**Search among crystals that contain silver for a set maximum zone-centre phonon frequency without LO shift**

The search covers 12 crystals that contain silver, and ends when a candidate with a maximum zone-centre phonon frequency without LO shift of 3226 cm⁻¹, within 60 cm⁻¹, is found. Each PET-MAD-S 1.6 calculation is done in UPET 0.3.1.

The candidates and their mean nearest-neighbour distance, taken from earlier calculations, are shown below.

```
candidate,structure,mean nearest-neighbour distance (Å)
CsKAgSbCl6,P4/nmm,2.830
Ag4AsH,R-3m,2.259
Ag2BrF,Amm2,2.601
AlAgSeS,I2_12_12_1,2.375
CuAg2Sn,Pmn2_1,2.825
TiAgPdSi,F-43m,2.693
Ag4Br3Cl,Pm-3m,2.869
KAgI2,P-3m1,3.196
TiAlAgPd,F-43m,2.732
Ag2HN,R3m,1.656
AgAu2Sn,F-43m,2.922
LiMgAgSn,F-43m,2.891
```

Among crystals that contain silver, a larger mean nearest-neighbour distance has mostly gone with a lower maximum zone-centre phonon frequency without LO shift in earlier results. The search uses this to pick the next candidate. First, Ag4Br3Cl is calculated: 134 cm⁻¹. The result falls short of the target, so a crystal with a smaller mean nearest-neighbour distance is needed. Ag2HN, with 1.656 Å, gives 3237 cm⁻¹. This is the crystal that matches 3226 cm⁻¹, so the search finishes here.